We determine, through calculations with TPSS in VASP, the pressure at which the band gap of Ga2TeS2 (I4_1md) equals 2.100 eV within 0.020 eV. All structures had previously been relaxed with PBEsol, a different method from the one used for the properties. Runs were possible at 0, 1, 2 and 4 GPa and at no other settings, which limits the question to these points.

At 0 GPa, the initial run gives 2.165 eV. With the first run at a limit of the range and its value too high, the search could move in one direction only. It turned next to 1 GPa, and the result was 2.060 eV. Although the results for the adjacent settings 0 GPa and 1 GPa enclose the target of 2.100 eV, both lie outside the tolerance, so the search found no suitable setting. The closest is 1 GPa, with 2.060 eV, and a straight-line estimate puts the crossing at about 0.6 GPa.